Electron affinity screening across films with (010) faces that contain carbon

Calculations with PBEsol in VASP, done one candidate at a time, were used to find which of 10 films with (010) faces that contain carbon has an electron affinity of 4.1 eV, within 0.1 eV. Earlier calculations give the following band gaps for the candidates:

```
candidate        crystal structure                    film  band gap (eV)
Ge5C3(010)                      Cm                   5.0 Å            0.6
LiHC2O2(010)                   P-1                  14.1 Å            3.0
SiC(010)                        Cm                   5.9 Å            0.2
Si2GeSnC2(010)                  Cm                   6.9 Å            0.2
PbCO3(010)                       –   8 Å, O at the surface            3.5
CsCNO(010)                    Pnma                   9.6 Å            4.4
Si4GeC3(010)                    Cm                   6.4 Å            0.6
Pb3Se2C3O7(010)                  –  8 Å, Se at the surface            1.7
LaCN2Cl(010)                P2_1/m                   8.0 Å            3.3
KSeCN(010)                    Pbcm                  10.0 Å            3.7
```

Previous results for films with (010) faces that contain carbon say that a larger band gap mostly means a smaller electron affinity, at least within this group. The search relies on that. First candidate: LaCN2Cl(010), with an electron affinity of 2.3 eV. Too low, so next a crystal with a smaller band gap: Ge5C3(010) (0.6 eV), which gives 4.1 eV. This crystal meets the target within the tolerance. Total: two runs.